Using Quantum ESPRESSO 7.5 with PBE, we search for the share of Te replaced by Se at which the density of GeTe (R3m) comes to 5.64 g/cm³ within 0.03 g/cm³. The calculations are limited to a fixed set of settings, namely 0, 25, 50, 75 and 100 %.

The first run, at 0 %, gives 5.92 g/cm³. Next came 50 %, which gave 5.57 g/cm³. It was chosen because the first run, made at the outermost setting, had produced a value that was too high, leaving only the settings on one side. With the target bracketed by 0 % and 50 %, a run at 25 % is the natural next step, and it gives 5.74 g/cm³. The search ends without a setting that meets the tolerance. The target of 5.64 g/cm³ lies between the results for 25 % and 50 %, two neighbouring settings, but neither is close enough. The nearer of the two is 50 %, with 5.57 g/cm³, and a straight line between the two results reaches the target at about 40 %.